Si5GeSn2 (R3m): the biaxial strain in the (100) plane required for a given mean nearest-neighbour distance

What biaxial strain in the (100) plane brings the mean nearest-neighbour distance of Si5GeSn2 (R3m) to 2.4106 Å, within 0.0020 Å? This was settled by calculations with PBEsol, using the unnamed plane-wave code. No runs can be made at settings other than -1, 0, +1 and +2 %.

A value of 2.4409 Å was obtained from the first run, at +2 %.

So far the value is too high. The next setting, 0 %, was picked on the side indicated by the fact that stretching a crystal usually moves its atoms apart, and it gave 2.4235 Å.

A straight line through the last two runs reaches the target at about −1.5 %. The nearest available setting, −1 %, was run next and gave 2.4098 Å.

The target of 2.4106 Å is met within the tolerance, so no further runs were needed.